We search 8 crystals that contain zinc for a volume per atom of 11.95 Å³, within 0.80 Å³, and calculate the volume per atom for one candidate at a time with AM05 in SIESTA 5.4.2. Before the search, we collect the known mean atomic mass of every candidate in a table.

```
candidate          mean atomic mass (u)
MnZnSeS (R3m)                     57.84
ZnO (rock salt)                   40.69
MgZnCd2As2I2 (Pm)                 89.77
ZnCd5Te6 (P31m)                  116.09
ZnCdSn2O6 (R3)                    51.12
MgZnO2 (P3m1)                     30.42
ZnCdSe2 (R3m)                     83.93
ZnCu2Ge (Heusler)                 66.28
```

For crystals that contain zinc, earlier results link a higher mean atomic mass to a larger volume per atom in most cases, and this guides the choice.

1. The first candidate is ZnCdSe2, and its volume per atom is 25.87 Å³.
2. With the result above the target, we turn to a lower mean atomic mass. The candidate ZnO has a mean atomic mass of 40.69 u and gives 9.66 Å³.
3. Drawing a straight line through the last two points, we find the target at a mean atomic mass of roughly 46.80 u. We choose ZnCdSn2O6, whose mean atomic mass of 51.12 u lies closest, and obtain 12.34 Å³.

The result falls within the tolerance, so this is the crystal the search is after.